Which of 12 crystals of space group Pm-3m that contain oxygen has a shear modulus of 108.88 GPa, to within 2.00 GPa? We calculate the shear modulus for one candidate at a time, using PBEsol in the unnamed code. Before we begin, it helps to look at the formation energy of each candidate, known from earlier calculations.

| candidate | formation energy (eV/atom) |
|---|---|
| Cd4S3O | -0.568 |
| La3MgO | -1.238 |
| Y3GaO | -1.506 |
| La3ZrO | -1.090 |
| Y3AlO | -1.452 |
| Sr3SnO | -1.583 |
| Zn3CdO4 | -1.193 |
| Sc3CuO | -1.334 |
| Ca3ZnO | -1.250 |
| Ba3MgO | -1.058 |
| Ca3VO4 | -2.617 |
| VBe3O4 | -1.879 |

Among crystals of space group Pm-3m that contain oxygen, a higher formation energy has mostly gone with a lower shear modulus in earlier results, and this helps us decide what to try next.

We start with Y3GaO, whose shear modulus comes out as 54.03 GPa. That falls short of the target, so we choose a candidate with a lower formation energy, namely VBe3O4 at -1.879 eV/atom. The calculation gives 109.01 GPa. This lies within the tolerance, so we have found our crystal after two runs.